The band gap of PbAs2S4 (Pnma) is to reach 0.97 eV within 0.02 eV. The pressure needed is found by calculations with HSE06@PBE in GPAW. The structures used had been relaxed with PBE. Of all settings, only 0, 1.5, 3 and 6 GPa can be used for runs.

Starting at 0 GPa, the result is 1.40 eV. The first run used the extreme setting, and its value was too high, so only settings on one side remain. Next is 1.5 GPa, giving 1.25 eV. A straight line through the last two results points to about 4.3 GPa. The nearest setting, 3 GPa, gives 1.16 eV. A straight line through the last two runs reaches the target at about 6.2 GPa. The nearest available setting, 6 GPa, gives 0.98 eV. The search is complete after four runs, as this result lies within tolerance.

Below are all runs, in the order they were made.

| pressure (GPa) | band gap (eV) |
|---|---|
| 0 | 1.40 |
| 1.5 | 1.25 |
| 3 | 1.16 |
| 6 | 0.98 |